Here is the question. At which biaxial strain in the (010) plane does the mean nearest-neighbour distance of ZrSi (Cmcm) reach 2.5663 Å, within 0.0020 Å? We answer it with MACE-MPA-0 calculations in MACE. The catch is that runs exist for -2.25, -1.5, -0.75 and 0 % and for nothing in between.

The first run is at 0 %. It gives 2.5945 Å.

Right now we are too high. From physics, stretching a crystal usually moves its atoms apart. So the next run should use −1.5 %. That run gives 2.5651 Å. This is close enough to 2.5663 Å. We are done, after two runs.